Finding the biaxial strain in the (0001) plane at which SrRu2O6 (P-31m) reached the maximum zone-centre phonon frequency without LO shift we wanted

What we set out to find was the biaxial strain in the (0001) plane that brought the maximum zone-centre phonon frequency without LO shift of SrRu2O6 (P-31m) to 641.08 cm⁻¹ within 1.00 cm⁻¹, using PBEsol calculations in VASP. Only the settings -4.5, -3, -1.5 and 0 % are admissible for the calculations.

We opened with a run at 0 %. It returned 652.73 cm⁻¹. That first run, at the outermost setting, gave a value that was too high. Nothing lay past it, so we went the other way to -1.5 %, and the result was 643.50 cm⁻¹. We were moving the right way without getting there yet, so we pushed on to -4.5 % and got 632.93 cm⁻¹. We had the target bracketed by -4.5 % and -1.5 %, so we picked -3 % from the range between them and got 638.50 cm⁻¹. We had bracketed 641.08 cm⁻¹ between the neighbouring settings -3 % and -1.5 %, but both results missed it by more than the tolerance. -1.5 % was the closer, with 643.50 cm⁻¹. If we drew a straight line between the two, it met the target at around -2.2 %.